Among 15 crystals of space group P4/mmm, we look for a shear modulus of 20 GPa, to within 4 GPa, running PBEsol in the unnamed plane-wave code for one candidate after another. From earlier calculations, each candidate has a known volume per atom:

\begin{tabular}{lr}
\hline
candidate & volume per atom (Å³) \\
\hline
CaGe3Se2S2 & 21.39 \\
NbAu3 & 16.99 \\
MgPt2W & 15.29 \\
Zn2CuPd & 13.05 \\
TiCuRu2 & 13.18 \\
La2CuAg & 24.53 \\
MgCoNi2C & 10.59 \\
TiAlPt2 & 14.56 \\
Y2Sc2O & 20.83 \\
Nb4CN3 & 10.63 \\
Ba2HfNbO6 & 13.95 \\
PdRuSi2 & 13.06 \\
NbGaCo2 & 12.52 \\
Zn2In2Se3S & 20.69 \\
Sc2InN3 & 11.65 \\
\hline
\end{tabular}

For crystals of space group P4/mmm, a larger volume per atom has mostly gone with a lower shear modulus in earlier results. The choice is guided by that.

With TiAlPt2 as the starting point, the result is 81 GPa. Too high. Turning to a larger volume per atom, the next candidate is Y2Sc2O (20.83 Å³), which gives 47 GPa. Since the result exceeds the target, La2CuAg follows, with a larger volume per atom of 24.53 Å³, and yields 18 GPa. The search ends here, after three runs: this crystal meets the target, 20 GPa.